### Finding the biaxial strain in the (111) plane that gives Si (Pm-3m) the wanted strain normal to the plane

Task: find the biaxial strain in the (111) plane at which the strain normal to the plane of Si (Pm-3m) reaches -1.571 %, within 0.300 %. We answer this with PET-OMAD-S calculations in UPET 0.3.1. The available settings are -2, -1, +1 and +2 %. No other values can be used.

Run 1 is at -1 %. We get 1.470 %.

So far the result is too high. We use a known fact here: a crystal that is stretched in a plane usually gets thinner across it. This points to +2 %, which gives -2.728 %.

A straight line through the last two points crosses the target near +1.2 %. The closest setting we can run is +1 %. It gives -1.385 %.

We are close enough to -1.571 % now, so we stop. In total we made three runs.

The table below lists all runs in the order in which they were made.

| strain (%) | normal strain (%) |
|---|---|
| -1 | 1.470 |
| 2 | -2.728 |
| 1 | -1.385 |